This memo describes a search for the biaxial strain in the (010) plane at which SrZr2PbO6 (Pmm2) has a strain normal to the plane of 1.015 %, with a tolerance of 0.100 %. The calculations use PBE in GPAW 26.7.0. Only the following settings can be evaluated: -1.6, -0.8, +0.8 and +1.6 %.

The starting point is -0.8 %. The result there is 0.533 %.

The value so far is too low. Since a crystal that is stretched in a plane usually gets thinner across it, the next run uses -1.6 %, which gives 1.082 %.

The result is close enough to the target, and the search stops after two runs.